# A survey of crystals that contain carbon for a target density

There are 14 crystals that contain carbon to choose from, and the aim is a density of 13.2 g/cm³, within 0.3 g/cm³. Each candidate's density is computed separately at the PBEsol level in VASP 6.6.1. The table below gives the mean atomic mass of each candidate, which is known in advance.

```
candidate  structure  mean atomic mass (u)
GeSn4C            Cm                    93
Nb2W2CN3        Cmmm                    76
ZrNb3C4        Pm-3m                    52
BaCO3       P6_3/mmc                    39
NbGeC2          P3m1                    47
TaW3CN3           Cm                    98
ZrNbC            R3m                    65
Hf2TaNbC4       Imma                    85
MgCo3C         Pm-3m                    43
HfTi2SiC4       P3m1                    44
ErNbC2          R-3m                    71
Ga5C3N        P6_3mc                    44
HfC             P3m1                    95
ZrVSnC          P3m1                    68
```

Which candidate to try is decided with reference to crystals that contain carbon, for which earlier work shows that a higher mean atomic mass is mostly accompanied by a higher density.

We begin with HfTi2SiC4, which gives 5.7 g/cm³. This is too low, so a crystal with a higher mean atomic mass is taken next: HfC, whose mean atomic mass is 95 u. It gives 10.3 g/cm³. As the result falls short of the target, the next candidate should have a higher mean atomic mass. TaW3CN3, with 98 u, yields 13.4 g/cm³. This is the crystal that was sought, and the search ends after three runs.